Finding the share of Ti replaced by Zr that gives Hf4Ti3IrSi8 (Pm) a chosen density

Task: find the share of Ti replaced by Zr that gives Hf4Ti3IrSi8 (Pm) a density of 8.70 g/cm³, within 0.01 g/cm³. The answer comes from r2SCAN calculations done in the unnamed plane-wave code. A run can be set up at 0, 33.3, 66.7 and 100 %, but not at any other setting.

The first run, at 33.3 %, gives 8.54 g/cm³. This is below the target, and one run cannot tell which way to move. A second run at 0 % gives 8.44 g/cm³. By a linear estimate from the last two runs, the target lies at about 87 %. The next run uses the nearest setting, 100 %, and gives 8.70 g/cm³. That meets the target within the tolerance, so the search finishes with three runs.